At which biaxial strain in the (110) plane does the mean nearest-neighbour distance of HfWO4 (P4/mmm) reach 2.145 Å, within 0.001 Å? We answer this with PBEsol calculations in Quantum ESPRESSO 7.5. Keep in mind that runs can be done at 0, +1, +2 and +3 % and nowhere in between.

At 0 %, the first result is 2.126 Å. Because stretching a crystal usually moves its atoms apart, a value that is too low points to +2 %. That run gives 2.145 Å. This is within the tolerance, so the search stops here.